# A target band gap among crystals of three elements

The goal is to find, among 11 crystals of three elements, one with a band gap of 10.116 eV to within 0.200 eV. We compute the band gap candidate by candidate, using PBE0@PBE in GPAW. Just so it's clear where the structures come from, they had been relaxed with PBEsol beforehand, not with the method used for these values.

What we have to start with is the mean atomic mass of each one:

```
candidate	mean atomic mass (u)
Zn3WN4 (Pmn2_1)	55
Hg2IBr (I4mm)	152
HfSn3O8 (Pmmm)	55
KInTe2 (I4/mcm)	102
WSnO5 (Pm)	55
Mg3ZnO4 (C2/m)	25
Cs5Br2Cl3 (Cmmm)	93
LiNbO3 (C2/m)	30
BPO4 (I-4)	18
BeSnAs2 (I-42d)	69
Li5BrCl4 (Immm)	26
```

Going by earlier results for crystals of three elements, those whose mean atomic mass is higher mostly have a band gap that is smaller. That steers the next pick. Starting with Cs5Br2Cl3, we get a band gap of 6.844 eV. This undershoots. The search turns to Zn3WN4, whose mean atomic mass is lower at 55 u. The result is 4.620 eV. That didn't go as expected. With Zn3WN4 we landed further from the target, so clearly the mean atomic mass isn't all that matters. To bring the value up, I picked BPO4, with a lower mean atomic mass (18 u), and got 10.189 eV. Here we have it: this crystal is the one we wanted.